**Finding the biaxial strain in the (001) plane that gives Cs2SeBr6 (Fm-3m) the strain normal to the plane we want**

To find the biaxial strain in the (001) plane at which the strain normal to the plane of Cs2SeBr6 (Fm-3m) comes to 0.954 % (within 0.100 %), I did a series of PBE calculations with SIESTA 5.4.2. Only -1, -0.5, +0.5 and +1 % are available as settings for these runs.

Starting at -0.5 %, the calculation gave 0.487 %. With the current value too low, and given that a crystal that is stretched in a plane usually gets thinner across it, the sensible next step was -1 %. It produced 1.009 %. With that, the target of 0.954 % is met within the tolerance, and the search is done. Interpolating between the runs, exactly 0.954 % would be reached at about -0.947 %.